Our target is a density of 5.71 g/cm³ for ZrCuSi2 (P4/nmm), within 0.01 g/cm³. We vary the biaxial strain in the (001) plane and calculate each setting with PET-MAD-S 1.6 in UPET. We treat the settings as a discrete list: -3, -2, -1 and 0 %. A run at any value outside this list is not possible.

We start with 0 % and obtain 5.65 g/cm³.

The last value is too low, and stretching a crystal usually lowers its density. So we step to -1 %, where the calculation returns 5.71 g/cm³. The result matches 5.71 g/cm³ within the tolerance, which ends the search.